Which of 9 crystals that contain lanthanum has a shear modulus of 58 GPa, within 2 GPa? The shear modulus is calculated with MACE-MPA-0 in MACE, one candidate at a time. Earlier calculations give the volume per atom of each candidate, as listed in the table below.

| candidate | structure | volume per atom (Å³) |
|---|---|---|
| LaMg2NbO6 | C2/m | 13.897 |
| LaScTa2Se8 | Cm | 28.009 |
| La2AlGaO6 | R-3 | 11.644 |
| La2Se2S | P-6m2 | 34.852 |
| LaTa2AlO8 | C2 | 13.549 |
| LaBiTeO2 | I4mm | 21.602 |
| Li3LaMn2 | P6/mmm | 18.904 |
| BaLa2ZrO6 | P2_1/c | 17.450 |
| La4MgP4O | P-43m | 24.780 |

In crystals that contain lanthanum, as earlier results show, the shear modulus is mostly lower where the volume per atom is larger. This points to which candidate to take.

We begin with La2AlGaO6. Its shear modulus comes out as 92 GPa. Too high. A larger volume per atom should help, so the next candidate is LaBiTeO2, with a volume per atom of 21.602 Å³. It gives 23 GPa. From a straight line through the two latest results, we expect the target near a volume per atom of 16.551 Å³. The nearest remaining candidate is BaLa2ZrO6, with 17.450 Å³, which gives 39 GPa. A straight line through the last two results puts the target at a volume per atom of about 12.519 Å³. Among the remaining candidates, LaTa2AlO8 comes nearest, with 13.549 Å³, and gives 53 GPa. We can now state the result of the search. Based on what has been computed and on the rule that directed the choices, the volume per atom we are looking for lies between 11.644 Å³ and 13.549 Å³. No untried candidate falls within these limits. The closest result remains that of LaTa2AlO8, at 53 GPa.